### The pressure at which TaNbN2 (Pmm2) reaches a chosen density

At which pressure does the density of TaNbN2 (Pmm2) come to 11.56 g/cm³, within 0.01 g/cm³? This is determined here with MACE-MPA-0 calculations carried out in MACE 0.3.16. For this question, the available settings are 0, 1.5, 3 and 6 GPa. Runs at any setting in between cannot be made.

As a starting point, a run at 0 GPa yields 11.49 g/cm³.

Pressure raises the density, as is known from physics. With the current value too low, this fixes the side on which the next setting lies, and 3 GPa was therefore run. Its result was 11.58 g/cm³.

The target is enclosed by the runs at 0 GPa and 3 GPa. A calculation at 1.5 GPa, which lies between them, gives 11.53 g/cm³.

The closest result is that of 3 GPa, with 11.58 g/cm³. It belongs to one of the two neighbouring settings 1.5 GPa and 3 GPa, whose results enclose the target of 11.56 g/cm³ without either falling within the tolerance. A straight line between them reaches the target at about 2.4 GPa.